Locating the pressure at which ZnTe (zinc blende) reaches a target band gap

The question is which pressure brings the band gap of ZnTe (zinc blende) to 3.12 eV, within 0.01 eV. Calculations with PBE0@PBE in GPAW 26.7.0 answer it. Geometry relaxation was done separately, with PBEsol. The available settings are limited to 0, 0.5, 1, 1.5 and 2 GPa.

First run, at 0 GPa: 2.92 eV. The first run used the setting at one end of the range, and its value came out too low. That leaves only the settings on one side, so 1 GPa is tried next. It gives 3.02 eV. From a straight line through the two latest results, the target is expected near 2.00 GPa. At 2 GPa, the nearest setting available, the result is 3.12 eV. This is within tolerance. The search ends.

The table gives every run in chronological order.

| pressure (GPa) | band gap (eV) |
|---|---|
| 0 | 2.92 |
| 1 | 3.02 |
| 2 | 3.12 |